We search 12 films with (100) faces for a crystal with a net spin moment per atom of 0.925 μB, accepting deviations up to 0.070 μB. Each candidate is calculated separately with PBEsol in SIESTA 5.4.2. The crystal structures were taken from an earlier relaxation with PBE.

Values of the density of states near the Fermi level from earlier calculations are available for all candidates and are listed below.

```
candidate     crystal structure    film  DOS within 0.2 eV of the Fermi level (states/eV per atom)
MnFeNi2(100)              I-4m2   3.6 Å                                                       1.06
VO2(100)               P4_2/mnm   6.9 Å                                                       0.41
FeNi3(100)               I4/mmm   5.3 Å                                                       1.24
YTiO3(100)                 Pnma  11.4 Å                                                       0.30
NiPt(100)                  C2/m  13.1 Å                                                       1.67
Fe2Ni3(100)                C2/m   7.2 Å                                                       1.12
MnGaGe(100)              P4/nmm   7.9 Å                                                       0.52
TiVO4(100)                I-4m2   7.5 Å                                                       0.40
TiAu3(100)               I4/mmm   4.3 Å                                                       0.93
Fe3Ni2(100)                C2/m  17.4 Å                                                       1.04
Ni3Pt2(100)                C2/m  11.2 Å                                                       1.65
MnMo(100)                  Cmmm  10.9 Å                                                       0.93
```

Since earlier results for films with (100) faces show a larger net spin moment per atom mostly accompanying a higher density of states near the Fermi level, this relation serves as a guide in the search.

As the first candidate we take Fe2Ni3(100). Its net spin moment per atom comes out at 1.512 μB.

Since the result lies above the target, we turn to a crystal with a lower density of states near the Fermi level, namely MnGaGe(100) at 0.52 states/eV per atom. It gives 0.884 μB.

This lies within the tolerance around the target of 0.925 μB, so this crystal is the one sought, found after two runs.